The question is which of 12 crystals of 5 elements has a volume per atom of 12.86 Å³, within 0.60 Å³. We calculate the volume per atom with MACE-MPA-0+D3(BJ) in MACE 0.3.16, one candidate at a time. We start with the mean atomic mass, which is known for all of them.

| candidate | structure | mean atomic mass (u) |
|---|---|---|
| KYTaBiO6 | P4mm | 61.4 |
| KLaZrSnO6 | I-4 | 48.4 |
| CaLiSiHO4 | P2_1 | 17.5 |
| Sc4AlGaIn2N8 | Cm | 38.6 |
| MgCd3TeSe2S | Pm | 84.9 |
| Ga9In3TeSe2S9 | P31m | 64.4 |
| SrCaLi4Nb4O14 | Amm2 | 31.3 |
| BaSr2Si6N2O12 | P-3 | 30.5 |
| AlGa2In3As3P3 | P31m | 69.0 |
| ZrHfSiGeO8 | I-4 | 41.5 |
| HfIn4Si2GeO14 | Cm | 45.0 |
| Sc8Al2GaInN12 | P-1 | 31.9 |

For crystals of 5 elements, the mean atomic mass and the volume per atom have mostly risen together in earlier results: a higher mean atomic mass, a larger volume per atom. That tells us where to look next.

1. First we calculate Ga9In3TeSe2S9. The result is 24.46 Å³.
2. The value is above the target, so we move to SrCaLi4Nb4O14, with its lower mean atomic mass of 31.3 u. It gives 11.88 Å³.
3. If we draw a straight line through the last two points, the target sits at a mean atomic mass near 33.9 u. The closest remaining candidate is Sc8Al2GaInN12, at 31.9 u, which gives 10.69 Å³.
4. The rule of thumb doesn't hold for Sc8Al2GaInN12: the result got further from the target, so other things matter besides the mean atomic mass. We're under the target, so the next candidate should have a higher mean atomic mass. ZrHfSiGeO8 has 41.5 u, and it comes out at 10.26 Å³.
5. Against what the rule of thumb suggests, ZrHfSiGeO8 takes us further from the target, which shows the mean atomic mass isn't the whole story. We're under the target, so the next candidate should have a higher mean atomic mass. KLaZrSnO6 has 48.4 u, and it comes out at 13.69 Å³.
6. A linear estimate from the last two results points to a mean atomic mass of roughly 46.7 u. So we take HfIn4Si2GeO14, whose mean atomic mass is 45.0 u, and get 13.18 Å³.

Since the result is within the tolerance of the target value, this is the crystal we wanted.